**Ge4Te2SeS (C2/m): finding the pressure that gives the wanted density**

I wanted the pressure at which Ge4Te2SeS (C2/m) has a density of 6.166 g/cm³, to within 0.010 g/cm³. To find it, I ran LDA in VASP. Runs are possible at 0, 1, 2 and 3 GPa and at no other settings.

I began with 0 GPa and got 6.077 g/cm³. The result so far is too low. Since pressure raises the density, I moved to 1 GPa, which gives 6.170 g/cm³.

The target of 6.166 g/cm³ is met within the tolerance, and the search stops. If I interpolate between runs, the setting for exactly 6.166 g/cm³ is about 0.96 GPa.